# The biaxial strain in the (0001) plane required for a given mean nearest-neighbour distance of InGeTe3 (R-3)

Calculations with rev-vdW-DF2 in Quantum ESPRESSO 7.5 are used to find the biaxial strain in the (0001) plane at which the mean nearest-neighbour distance of InGeTe3 (R-3) comes to 2.637 Å, allowing a deviation of 0.002 Å. Only the settings -4.5, -3, -1.5 and 0 % are accessible to calculation.

Starting at -4.5 %, one obtains 2.628 Å.

The next run uses -3 % and gives 2.636 Å. This setting was chosen because the value so far was too low, and stretching a crystal usually moves its atoms apart. This value lies within the tolerance, so no further runs are needed.